**A target band gap among crystals of four elements**

The question: which of 11 crystals of four elements has a band gap of 2.57 eV, within 0.10 eV? The band gap is calculated with HSE06@PBE in GPAW, one candidate at a time. The crystal structures were relaxed beforehand with LDA.

Each candidate's mean atomic mass is known in advance, as follows:

| candidate | structure | mean atomic mass (u) |
|---|---|---|
| GaIn2AsP2 | P3m1 | 72.7 |
| NaNbSeS | P-6m2 | 56.7 |
| Ga4Hg11P4Cl16 | C2/m | 90.8 |
| AlGa6InAs8 | I-42m | 72.5 |
| NaAg2PS4 | P-42c | 49.7 |
| MgZnSn2O6 | R3 | 42.3 |
| AlGa2InS6 | R3 | 47.4 |
| AlGa4InN6 | Cm | 42.1 |
| Al2InSb2As | I-4m2 | 81.2 |
| NaLaZr2O6 | Cm | 44.0 |
| Sr2NbAlO6 | P4/mmm | 39.1 |

The trend holds within crystals of four elements. Earlier results link a higher mean atomic mass to a smaller band gap in most cases. So the mean atomic mass guides the choice.

We start with NaNbSeS. The result is 0.99 eV. The last result is too low. So the next candidate has a lower mean atomic mass: Sr2NbAlO6, at 39.1 u. It gives 2.51 eV. This is the crystal we were looking for. Its result matches the target, 2.57 eV.